At which biaxial strain in the (001) plane does the volume per atom of Sb2S3 (Pnma) come to 25.36 Å³, within 0.07 Å³? I answered this with r2SCAN+D4 calculations in the unnamed code. The available settings are 0, +1.5, +3 and +4.5 %. No runs are possible between or beyond these values.

At 0 %, the first run gave 24.89 Å³. The current value is too low. Stretching a crystal usually gives it more volume, so I chose +3 % as the next setting. It gave 25.79 Å³. The last two runs put the target at about +1.6 % on a straight line. At +1.5 %, the nearest available setting, I got 25.33 Å³. Since this lies within the tolerance, no further runs were needed. The search took three runs in total.